The in-plane stress of Lu2CdS4 (spinel) and the biaxial strain in the (001) plane needed to reach a given value

The question for Lu2CdS4 (spinel) is this: at which biaxial strain in the (001) plane does its in-plane stress come to 0.8 GPa, within 0.1 GPa? Calculations with MACE-MPA-0 in MACE 0.3.16 will tell us. The calculations, however, can be carried out only at -1.6, -0.8, +0.8 and +1.6 %, so any answer has to come from among these settings.

The first run, at -1.6 %, gives -1.1 GPa. So far the result is too low. Physics tells us that more stretching needs more tensile stress, and following that hint we move to -0.8 %, where the value comes out at -0.6 GPa. By a linear estimate from the last two runs, the target should lie at about +1.44 %. The run at +1.6 %, the nearest setting available, gives 1.2 GPa. A linear estimate from the last two runs places the target near +1.07 %. The nearest setting we can use is +0.8 %, and there the calculation gives 0.6 GPa. The target of 0.8 GPa falls between the results for +0.8 % and +1.6 %, two adjacent settings, and neither is close enough to count. We therefore report the closer one, +0.8 %, with 0.6 GPa, and note that a linear estimate puts the target at about +1.07 %.